## Finding the biaxial strain in the (100) plane that gives Ba2IrO4 (I4/mmm) a target density

The task is to find the biaxial strain in the (100) plane at which Ba2IrO4 (I4/mmm) has a density of 8.217 g/cm³, to within 0.006 g/cm³. The calculations use HSE06 in the unnamed plane-wave code. We can only run the calculation at the following settings: -0.8, 0, +0.8 and +1.6 %.

We start at 0 % and obtain 8.314 g/cm³. So far the result is too high. We know that stretching a crystal usually lowers its density, and this tells us which side to move to. The next setting is +0.8 %, and it gives 8.291 g/cm³. We keep going the same way, to +1.6 %, and obtain 8.221 g/cm³. This is close enough to 8.217 g/cm³, so the search is complete after three runs.

The table below lists every run described above, in the order in which it was made.

| strain (%) | density (g/cm³) |
|---|---|
| 0 | 8.314 |
| 0.8 | 8.291 |
| 1.6 | 8.221 |